## Search over strain along [001] under uniaxial stress for a target volume per atom in Nb3Co3Ru5Mo (Pmm2)

The target is a volume per atom of 14.171 Å³ for Nb3Co3Ru5Mo (Pmm2), within 0.006 Å³. To find the strain along [001] under uniaxial stress that gives it, runs with PBE in VASP were made. Calculations can only be run at -1, 0, +1 and +2 %.

With the first setting, 0 %, the value is 14.090 Å³. Because stretching a crystal usually gives it more volume, a value that is too low calls for a move toward +1 %. The run there gives 14.130 Å³. According to a straight line through the last two runs, about +2.0 % should meet the target. The run at +2 %, the closest setting, gives 14.174 Å³. Since the result falls within the tolerance of the target, the search ends.

Below, the runs appear in the sequence in which they were carried out.

```
strain (%)  volume per atom (Å³)
0                         14.090
1                         14.130
2                         14.174
```